Ca3SbN (Pm-3m): choice of strain along [110] under uniaxial stress for a target density

This entry looks for the strain along [110] under uniaxial stress at which Ca3SbN (Pm-3m) has a density of 3.61 g/cm³, within 0.01 g/cm³. The runs use PBE in CP2K 2026.2. Only -2, -1, 0, +1 and +2 % can be used as settings.

At 0 %, the first result is 3.65 g/cm³. A value that is too high calls for a change of setting. It is known that stretching a crystal usually lowers its density. This points to +2 %. With +2 %, the value is 3.60 g/cm³. The result meets the target within the tolerance. No further runs are needed.